This section describes a search: at which pressure does the lattice thermal conductivity at 300 K of B6P (R-3m) come to 146 W/(m K), within 2 W/(m K)? The calculations were done with PET-MAD-S 1.6, using UPET. The choice is limited to 0, 5, 10 and 15 GPa. Runs at other settings are not possible.

At 0 GPa, the first calculation gives 137 W/(m K). Because the first run already sat at the end of the range and came out too low, every remaining setting lies on one side of it. We therefore continued with 10 GPa and obtained 158 W/(m K). A linear estimate from the last two runs puts the target near 4.3 GPa. We run at 5 GPa, the closest setting available, and get 147 W/(m K). With 147 W/(m K) at 5 GPa, the target is met after three runs.

For reference, every run is collected in the following table in the order it was carried out.

```
pressure (GPa)  lattice thermal conductivity at 300 K (W/(m K))
0                                                           137
10                                                          158
5                                                           147
```